### Screening crystals of three elements for a target minimum direct gap

The aim here is to find which of 13 crystals of three elements has a minimum direct gap of 3.830 eV within 0.200 eV, calculating the minimum direct gap with WC in SIESTA for one candidate at a time.

Known values of the mean atomic mass for all candidates are collected in the following table.

| candidate | structure | mean atomic mass (u) |
|---|---|---|
| HfSn3S8 | R-3m | 65.9 |
| ZrHfSe4 | P-4m2 | 97.6 |
| ZnSiN2 | Pna2_1 | 30.4 |
| Al3GaO6 | R3 | 24.7 |
| Na3BrCl2 | Immm | 36.6 |
| Ga4As3P | P-43m | 66.8 |
| AlBiO3 | R3c | 56.8 |
| CaHBr | P6_3/mmc | 40.3 |
| Mg3HgF8 | C2/m | 35.5 |
| NbVO5 | Cm | 32.0 |
| CaCN2 | R-3m | 20.0 |
| Mg3ZnSe4 | P3m1 | 56.8 |
| Zr3Si3N8 | Pm | 33.6 |

Earlier results for crystals of three elements show that those with a higher mean atomic mass mostly have a smaller minimum direct gap, and this guided the choice of candidates.

The search begins with Mg3HgF8, which gives a minimum direct gap of 3.618 eV.

Being too low, the result leads to NbVO5, a candidate with a lower mean atomic mass of 32.0 u. Its calculation gives 1.858 eV.

That NbVO5 moves the result away from the target shows that the mean atomic mass is not the only factor at work, and the search carries on. As the result falls short of the target, Al3GaO6, with a lower mean atomic mass of 24.7 u, is calculated next and gives 4.609 eV.

A straight line through the last two results puts the target at a mean atomic mass of about 26.8 u. Of the candidates left, ZnSiN2 comes nearest, at 30.4 u, and it gives 3.805 eV.

This crystal meets the target within the tolerance and ends the search.